Matching a wanted shear modulus within crystals of two elements

The aim is to find, among 12 crystals of two elements, one whose shear modulus comes to 28.99 GPa, within 4.00 GPa. I ran PET-OMat-S in UPET 0.3.1 for one candidate at a time.

Here are the candidates with their mean nearest-neighbour distance, as found in earlier calculations:

| candidate | structure | mean nearest-neighbour distance (Å) |
|---|---|---|
| CoPt | P4/nmm | 2.55 |
| Tl2Te5 | I4/m | 2.96 |
| NiB | Cmcm | 1.95 |
| CoNi5 | C2/m | 2.47 |
| GaFe3 | Fm-3m | 2.49 |
| Co4Ru | C2/m | 2.48 |
| VN | WC type | 2.06 |
| VAu7 | Fm-3m | 2.93 |
| HgS | rock salt | 2.79 |
| NaPt2 | cubic Laves | 2.83 |
| Au3Pt4 | R3m | 2.82 |
| PtPb2 | I4/mcm | 2.99 |

Among crystals of two elements, the earlier calculations mostly pair a larger mean nearest-neighbour distance with a lower shear modulus. I applied this rule only to crystals of two elements when choosing the next candidate. I started with Co4Ru, whose shear modulus came out as 95.99 GPa. The result was above the target, so the next run was Au3Pt4, with its larger mean nearest-neighbour distance of 2.82 Å. It gave 31.23 GPa. Since this result is within the tolerance, I stopped here. This is the crystal the search was for.